This section seeks the strain along [010] under uniaxial stress that brings the volume per atom of Si2GeSnC2 (Imm2) to 15.31 Å³, within 0.01 Å³. The calculations are done with MACE-MPA-0 in MACE. Within this work, runs are possible at -0.5, 0, +0.5 and +1 % and at no other settings.

A first run is made at 0 % and gives 15.24 Å³.

It is known that stretching a crystal usually gives it more volume. With the present value too low, the next run therefore uses +0.5 %, which yields 15.30 Å³. Since this result is close enough to the target of 15.31 Å³, the search ends.